Sought: a crystal among 12 crystals that contain niobium with a transverse speed of sound of 3.423 km/s, to within 0.100 km/s. Calculations use PBEsol in VASP, one candidate after another.

The mean atomic mass of each candidate is already known:

| candidate | structure | mean atomic mass (u) |
|---|---|---|
| TaNbMo2 | Cmmm | 116 |
| NbMo2B6 | R-3m | 39 |
| Nb2Co2SiGe | P-4m2 | 67 |
| NbCu3Se4 | I-42m | 75 |
| Zr2NbCN2 | I4mm | 53 |
| Nb3W5 | R32 | 150 |
| NbMo3 | P4/mmm | 95 |
| Y2TaNbO8 | P2 | 48 |
| Ta2Nb3 | R-3m | 128 |
| Nb2Al3Pt | P6_3/mmc | 77 |
| NbAlRh2 | P4/mmm | 81 |
| Zr3NbC4 | Pm-3m | 52 |

Earlier results for crystals that contain niobium link mean atomic mass and transverse speed of sound: where the mean atomic mass is higher, the transverse speed of sound is mostly lower. This rule guides the search.

The first candidate is Nb2Al3Pt, and its transverse speed of sound comes out as 3.625 km/s. Too high, so the search moves to a higher mean atomic mass. NbAlRh2, at 81 u, gives 3.476 km/s. This crystal meets the target within the tolerance, which ends the search.